Which of these 8 crystals that contain titanium has a density of states near the Fermi level of 0.211 states/eV per atom, within 0.020 states/eV per atom? We calculate the density of states near the Fermi level for one candidate at a time, using PBEsol in FLEUR MaX-R8.1. Keep in mind that the structures were first relaxed with PBE, and only then were the values calculated with another method. Before we start, the table shows the known mean atomic mass of every candidate.

| candidate | structure | mean atomic mass (u) |
|---|---|---|
| TiNbRu2 | P4/mmm | 85.73 |
| Ti3CN2 | P-3m1 | 30.60 |
| TiTa3P4 | Pm-3m | 89.33 |
| Ti6GaBSb | P-6 | 54.39 |
| Ba2TiMoO6 | Fm-3m | 51.45 |
| Y3TiN4 | Pm-3m | 46.33 |
| Hf2Ti3N5 | R-3m | 57.06 |
| Ti4C3N | R-3m | 30.19 |

Earlier results for crystals that contain titanium show that those with a higher mean atomic mass mostly have a higher density of states near the Fermi level. We use this to guide our choice. We start with Ti3CN2. Its density of states near the Fermi level comes out as 0.387 states/eV per atom. Too high. So we look for a lower mean atomic mass and choose Ti4C3N, at 30.19 u. Its result is 0.209 states/eV per atom. That is the crystal we wanted. The search ends here.